# A crystal with a given maximum zone-centre phonon frequency without LO shift among crystals of three elements

This section looks for a maximum zone-centre phonon frequency without LO shift of 851.7 cm⁻¹ among 13 crystals of three elements, with a tolerance of 30.0 cm⁻¹. Calculations use MACE-MPA-0+D3(BJ) in MACE 0.3.16 and are done one by one. Earlier calculations provide the bulk modulus for all candidates. They are listed here.

| candidate | bulk modulus (GPa) |
|---|---|
| GaIn3Se4 (Cm) | 28.14 |
| In5SbAs4 (R3m) | 53.21 |
| As2Se2S (Cm) | 22.31 |
| ZrGeO4 (Pmn2_1) | 200.52 |
| In2TeSe (P3m1) | 22.41 |
| ZnSn3O4 (Amm2) | 39.24 |
| Si7SnC8 (Cm) | 210.67 |
| Al5InP6 (P3m1) | 90.49 |
| LaYS3 (P3m1) | 67.36 |
| NaLaTe2 (R-3m) | 28.31 |
| Cd3Te3O10 (P2_1) | 59.14 |
| Si3Pb3N8 (P-6) | 77.88 |
| YIn4N5 (Immm) | 171.37 |

For crystals of three elements, a higher bulk modulus mostly goes with a higher maximum zone-centre phonon frequency without LO shift. The choice of candidate follows this.

First candidate: ZrGeO4. Result: 750.9 cm⁻¹. The value is below the target, so we pick a higher bulk modulus. Si7SnC8 has 210.67 GPa and gives 861.3 cm⁻¹. That is within the tolerance, so this crystal is the one sought. The search took two runs.